# On the band gap of crystals that contain aluminium and the search for a target value

We search 9 crystals that contain aluminium for a band gap of 0.70 eV, allowing a tolerance of 0.10 eV. Each candidate is treated individually with SIESTA at the PBEsol+D3 level. The geometries used here were obtained from an earlier relaxation with r2SCAN. The following table gives the known mean atomic mass for all candidates.

| candidate | structure | mean atomic mass (u) |
|---|---|---|
| AlB4P4N | R3m | 21 |
| GaAlAs2 | P3m1 | 62 |
| AlGaAg2Se4 | I-4 | 79 |
| Al2PN | P-4m2 | 25 |
| AlIn3N4 | Pc | 53 |
| AlSiCN | P3m1 | 20 |
| AlGaAg2S4 | I-4 | 55 |
| Al2O3 | R-3c | 20 |
| AlGaAg2Te4 | I-4 | 103 |

The choice of the next candidate is informed by earlier results for crystals that contain aluminium, in which the band gap tends to be smaller where the mean atomic mass is higher.

The search starts with Al2O3, which gives 6.19 eV.

The result being too high, the search proceeds to AlGaAg2Te4, whose mean atomic mass of 103 u is higher. It returns 0.75 eV.

Its result meets the target of 0.70 eV, so this is the crystal that was looked for.